Finding a crystal with a given minimum direct gap among crystals that contain silicon

Which of 10 crystals that contain silicon has a minimum direct gap of 2.321 eV, within 0.200 eV? We calculate the minimum direct gap with PBE+D3(BJ) in CP2K, one candidate at a time.

For each candidate, the volume per atom is available from earlier calculations:

\begin{tabular}{lr}
\hline
candidate & volume per atom (Å³) \\
\hline
MgSiO3 (R3c) & 8.53 \\
CdSiAs2 (I-42d) & 24.04 \\
Si3N4 (I-43d) & 9.59 \\
SiO2 (fluorite) & 7.89 \\
Si2Ge3SnN8 (Pm) & 12.35 \\
ZnSiO3 (Cm) & 10.14 \\
Ba3Si2 (P4\_32\_12) & 32.84 \\
MgSiN2 (R-3m) & 8.42 \\
Si5GeC6 (P31m) & 10.55 \\
BaSiN2 (R3m) & 15.53 \\
\hline
\end{tabular}

Earlier results for crystals that contain silicon show that those with a larger volume per atom mostly have a smaller minimum direct gap, and we use this to guide the choice. MgSiO3 is the first candidate. Its result is 5.216 eV. Because the last result is too high, the next choice is CdSiAs2, a crystal with a larger volume per atom (24.04 Å³). It gives 0.578 eV. From a straight line through the two most recent results, the target corresponds to a volume per atom of about 18.21 Å³. The closest remaining crystal is BaSiN2 (15.53 Å³), with a result of 1.228 eV. The value is too low. Si5GeC6, whose volume per atom is smaller at 10.55 Å³, comes next and gives 2.421 eV. This crystal therefore meets the target of 2.321 eV, and the search is complete.